This search looks for the biaxial strain in the (001) plane giving La2ZnAu (P4/mmm) a density of 8.23 g/cm³, with a tolerance of 0.01 g/cm³. Each run is a PBE calculation in VASP 6.6.1. The set-up allows 0, +0.8, +1.6 and +2.4 % only, so any answer has to come from one of these.

The first run, at 0 %, gives 8.34 g/cm³. Current result too high. Physically, stretching a crystal usually lowers its density. That points towards +1.6 %, which returns 8.23 g/cm³. Inside the tolerance, so no further runs are needed. Two runs in all.